# Tuning the lattice parameter a of SnO2 (Pa-3) by pressure

For SnO2 (Pa-3), the question is which pressure gives a lattice parameter a of 5.117 Å within 0.003 Å. Each run is a PBE calculation in GPAW. The answer is limited to the computed settings, which are 0, 2, 4, 6 and 8 GPa.

The first run, at 4 GPa, gives 5.123 Å. The current result is too high, and pressure usually shortens the lattice parameters. The search therefore moves to 8 GPa. This gives 5.093 Å. Between 4 GPa and 8 GPa lies the target. At 6 GPa, the result is 5.108 Å. The target of 5.117 Å lies between the results for 4 GPa and 6 GPa, which are neighbouring settings, but neither result is within the tolerance. The closest is 4 GPa, with 5.123 Å. A straight line between the two results reaches the target at about 4.8 GPa.

In the following table, the runs are listed in the order in which they were carried out.

| pressure (GPa) | a (Å) |
|---|---|
| 4 | 5.123 |
| 8 | 5.093 |
| 6 | 5.108 |